We searched 12 crystals that contain magnesium for an entropy at 298 K of 10.16 J/(K·mol of atoms) (within 0.90 J/(K·mol of atoms)). The entropy at 298 K of each candidate was computed in turn with LDA in VASP. We start from the volume per atom values of the candidates, which earlier calculations have already provided.

```
candidate     structure  volume per atom (Å³)
MgNiSb     half-Heusler                  17.6
Mg4SiGe          P4/mmm                  20.6
MgPtSb     half-Heusler                  20.2
MgTiB4             Pmmm                   8.6
MgRh          CsCl type                  14.2
MgPd          CsCl type                  15.0
Mg2Si      antifluorite                  20.5
MgTl          CsCl type                  22.8
MgO         zinc blende                  11.6
LiMgN      half-Heusler                   9.9
MgS           rock salt                  16.9
Mg2AgRh         Heusler                  15.3
```

We are guided by earlier results for crystals that contain magnesium, in which a larger volume per atom mostly came with a higher entropy at 298 K.

Calculating LiMgN first, we find an entropy at 298 K of 13.10 J/(K·mol of atoms).

Being above the target, this calls for a candidate with a smaller volume per atom. MgTiB4, at 8.6 Å³, gives 10.15 J/(K·mol of atoms).

The result falls within the tolerance, so this is the crystal the search was after.